The aim is to find, among 11 crystals of space group R-3m that contain carbon, a crystal whose basal-plane product of resistivity and mean free path is 9.99 ×10⁻¹⁶ Ω m² within 0.10 ×10⁻¹⁶ Ω m². We use PBEsol in the unnamed code and calculate one candidate at a time. Here are the volumes per atom of the candidates, from calculations done before.

| candidate | volume per atom (Å³) |
|---|---|
| Ti2GaC | 13.32 |
| Sc2C | 17.25 |
| V2GaC | 11.70 |
| TaVC2 | 9.89 |
| Hf2CN | 11.84 |
| ZrTaC2 | 11.74 |
| HfNbC2 | 11.57 |
| ZrNbC2 | 11.79 |
| NbVC2 | 9.90 |
| TiNbC2 | 10.47 |
| HfTaC2 | 11.52 |

For crystals of space group R-3m that contain carbon, earlier results suggest that the volume per atom and the basal-plane product of resistivity and mean free path tend to rise together. That helps in choosing which candidate to try. For ZrNbC2, the first candidate, the basal-plane product of resistivity and mean free path is 11.39 ×10⁻¹⁶ Ω m². Since the value is too high, we move to TaVC2, which has a smaller volume per atom (9.89 Å³). The result is 8.46 ×10⁻¹⁶ Ω m². A straight line through the last two points reaches the target at a volume per atom near 10.88 Å³. The best match left is TiNbC2, with a volume per atom of 10.47 Å³, which gives 9.99 ×10⁻¹⁶ Ω m². So this is the crystal that matches the target of 9.99 ×10⁻¹⁶ Ω m², and the search ends.